**A target Young's modulus among crystals that contain sulfur**

We searched 15 crystals that contain sulfur for a Young's modulus of 90.6 GPa within 2.0 GPa, calculating one candidate at a time with PET-OMat-S+D3(BJ) in UPET.

The table lists the formation energy of each candidate, taken from earlier calculations.

```
candidate	structure	formation energy (eV/atom)
Ge2Sn2SeS7	P3m1	-0.392
Bi4TeS5	C2/m	-0.379
Bi4TeSe2S3	Cm	-0.366
Zn3HgSeS3	Pm	-0.628
TiSn2S6	P-3m1	-0.804
ZnCd4HgSe5S	P1	-0.517
In3Se2S	Cm	-0.526
Ga6In6Te5SeS6	P31m	-0.400
Sb6Te8S	C2/m	-0.145
WMo3S8	P-6m2	-0.996
LiAgB2S4	I-4	-0.643
Mo3TeSe4S	Cm	-0.659
WMo4S10	Cm	-0.999
Ga2TeS	R3m	-0.445
Cd4TeSeS2	I-42m	-0.549
```

Among crystals that contain sulfur, a higher formation energy has mostly gone with a lower Young's modulus in earlier results. The choice follows this.

The first candidate is Ga2TeS, with a Young's modulus of 40.5 GPa. Since the value is too low, we pick WMo3S8 with its lower formation energy (-0.996 eV/atom) and obtain 91.4 GPa. The result is within tolerance, so this is the crystal sought, and the search ends after two runs.